Finding the share of Te replaced by As at which Ga3Te2Se (Cm) has the desired maximum gap near the Fermi level

Runs with PBE+D3(BJ) in VASP were used to locate the share of Te replaced by As at which the maximum gap near the Fermi level of Ga3Te2Se (Cm) equals 0.549 eV to within 0.009 eV. The set of possible settings is fixed: 0, 8.33, 12.5 and 25 %.

I started at 0 %, which gives 0.663 eV. The first result, taken at the outermost setting, exceeded the target. The search can only move one way from there, so 12.5 % followed, giving 0.543 eV.

With this result inside the tolerance, the search is complete after two runs. An interpolation between the runs puts the exact value of 0.549 eV at roughly 11.88 %.